Matching a set change in volume per atom across sulfur-doped crystals

The search covers 9 sulfur-doped crystals. Its aim is a change in volume per atom of -0.998 %, within 0.200 %. Each step is one calculation with PET-OMat-S in UPET.

Each candidate has a distance to the site's neighbours from earlier calculations. These values are collected in the table.

| candidate | crystal structure | defect | mean distance to neighbours (Å) |
|---|---|---|---|
| Al3InAs2P2 | Pm | S-doped, +2.4% biaxial strain in the (001) plane, cell of 32 atoms | 2.576 |
| TiWBSe | P-6m2 | S-doped, cell of 32 atoms | 2.589 |
| Al2AsP | R3m | S-doped, +1.5% biaxial strain in the (0001) plane, cell of 28 atoms | 2.465 |
| SrCuP | P6_3/mmc | S-doped, cell of 24 atoms | 2.509 |
| Zn4CdSe5 | R3m | S-doped, cell of 30 atoms | 2.489 |
| Mg2AsN3 | Cmc2_1 | S-doped, cell of 48 atoms | 2.212 |
| Hf2Mo2CN | Cmmm | S-doped, cell of 24 atoms | 2.367 |
| BeSiAs2 | I-42d | S-doped, cell of 32 atoms | 2.309 |
| ScNbB4 | Pmmm | S-doped, cell of 24 atoms | 1.994 |

The choice of candidate follows a rule for sulfur-doped crystals. In earlier results, a larger distance to the site's neighbours mostly came with a smaller change in volume per atom.

First, S-doped Al2AsP is calculated. It gives -0.457 %. The value is too high. The search moves to a larger distance to the site's neighbours. For S-doped SrCuP, with 2.509 Å, the result is 0.313 %. The calculation for S-doped SrCuP did not bring the target closer. Clearly the distance to the site's neighbours does not decide alone. The search continues. To bring the value down, we pick a crystal with a larger distance to the site's neighbours: S-doped TiWBSe, at 2.589 Å. This gives -0.929 %. The target of -0.998 % is met by S-doped TiWBSe, with -0.929 %. The search used three runs.